This section describes a search among 11 crystals of three elements for a band gap of 2.42 eV, allowing 0.20 eV. Candidates are calculated one at a time with rSCAN in GPAW. The crystal structures used here had been relaxed beforehand with LDA.

The table below gives the mean atomic mass of each candidate, which is known beforehand.

| candidate | structure | mean atomic mass (u) |
|---|---|---|
| GaPO4 | P3_121 | 27 |
| BaSnO3 | cubic perovskite | 61 |
| In2SbP | P-4m2 | 96 |
| BeGeBi2 | R3m | 125 |
| Ga3InO6 | R3 | 42 |
| BaTiO3 | Amm2 | 47 |
| ScTaO4 | P-4m2 | 48 |
| TaNbO5 | Pm | 51 |
| Si3SnO8 | R3m | 28 |
| WSiGe | Cmcm | 95 |
| Hg3TeS2 | P3m1 | 132 |

We know from earlier results that, within crystals of three elements, a higher mean atomic mass usually comes with a smaller band gap, and we let this guide the choice.

We begin with Hg3TeS2, whose band gap comes out at 0.00 eV.

This is too low, so the next candidate should have a lower mean atomic mass. We take WSiGe, with a mean atomic mass of 95 u, and obtain 0.00 eV.

We are below the target, so a crystal with a lower mean atomic mass comes next. For BaTiO3, with 47 u, the value is 2.44 eV.

The result agrees with the target within the tolerance, so the search ends with this crystal.